# Transverse speed of sound of crystals that contain oxygen: locating a target value

Task: find, among 11 crystals that contain oxygen, a crystal whose transverse speed of sound is 4.03 km/s (tolerance 0.06 km/s). Method: SevenNet-0+D3(BJ), program: SevenNet, one candidate per run.

The candidates, with their known mean atomic mass:

| candidate | structure | mean atomic mass (u) |
|---|---|---|
| ScAlIn2O6 | C2/m | 39.76 |
| NbBiO4 | P2/c | 60.98 |
| NbCuO3 | R-3c | 40.89 |
| Cd4SiSnO8 | F-43m | 51.74 |
| Ga2CdO4 | spinel | 45.12 |
| Ge4SN4O | Cm | 39.46 |
| Al4SnPbO8 | Pm | 40.13 |
| LaY2ScO6 | R3 | 45.77 |
| Hf2GeSnO8 | Cmm2 | 56.36 |
| YNbSi2O8 | I-4 | 30.50 |
| Si3SnO8 | P2 | 27.58 |

In earlier results for crystals that contain oxygen, the mean atomic mass and the transverse speed of sound mostly move in opposite directions: a higher mean atomic mass, a lower transverse speed of sound. This trend guides the search among the candidates.

The first candidate is Cd4SiSnO8. Its transverse speed of sound comes out at 2.38 km/s. Too low, so a lower mean atomic mass is chosen: YNbSi2O8, at 30.50 u. Result: 4.03 km/s. This crystal meets the target 4.03 km/s within the tolerance, so it is the one sought. The search ends after two runs.